The task was to find a crystal with a density of states at the Fermi level of 0.578 states/eV per atom, within 0.040 states/eV per atom, among 10 crystals of space group Cmmm. Calculations used PBE in CP2K 2026.2, one crystal after another. Each candidate had a mean nearest-neighbour distance from previous calculations. These values are listed below.

```
candidate  mean nearest-neighbour distance (Å)
NbAsSe4                                  2.604
NbMo                                     2.791
TiWO4                                    1.982
NbPSe4                                   2.566
TiMo                                     2.680
NbBiSe4                                  2.646
TiNbSe4                                  2.534
VW                                       2.647
TaW                                      2.784
TaNb                                     2.874
```

Earlier results for crystals of space group Cmmm showed a pattern. Those with a larger mean nearest-neighbour distance mostly had a higher density of states at the Fermi level. This guided the choice.

The first candidate was VW. Its density of states at the Fermi level came out as 0.936 states/eV per atom. Above the target. A crystal with a smaller mean nearest-neighbour distance was needed. We took TiNbSe4 (2.534 Å), which gave 0.557 states/eV per atom. The crystal matched the target. We stopped here.